# The search for a specified effective electron mass among crystals of four elements

Which of 11 crystals of four elements has an effective electron mass of 0.12 mₑ, to within 0.02 mₑ? To answer this, the effective electron mass is calculated for one candidate at a time, with r2SCAN+D3(BJ) in VASP.

Each candidate's minimum direct gap, known from earlier work of this kind, is given in the table that follows.

| candidate | minimum direct gap (eV) |
|---|---|
| Bi6Te3Se4S2 (Cm) | 1.18 |
| W2Mo2Te5S3 (Pm) | 0.94 |
| KSrIn3P4 (P-43m) | 0.67 |
| Y2Bi2Te3Se3 (Cm) | 1.27 |
| Na2CaH2Cl2 (P4/mmm) | 3.16 |
| In8TeSe6S (Cm) | 0.82 |
| Cd3Bi2S2Cl8 (C2/m) | 3.12 |
| AuSbP2Se6 (C2) | 1.40 |
| InB4As2N3 (Cm) | 1.12 |
| WMoTeSe3 (P3m1) | 0.85 |
| Al4In3As3P4 (R3m) | 1.55 |

The choice is guided by earlier results for crystals of four elements, in which those with a larger minimum direct gap mostly have a larger effective electron mass as well.

The first candidate is Al4In3As3P4, whose effective electron mass comes out as 0.35 mₑ. As the result lies above the target, the next choice is In8TeSe6S, with a smaller minimum direct gap of 0.82 eV. It gives 0.12 mₑ. That matches the target, 0.12 mₑ, and the search ends here.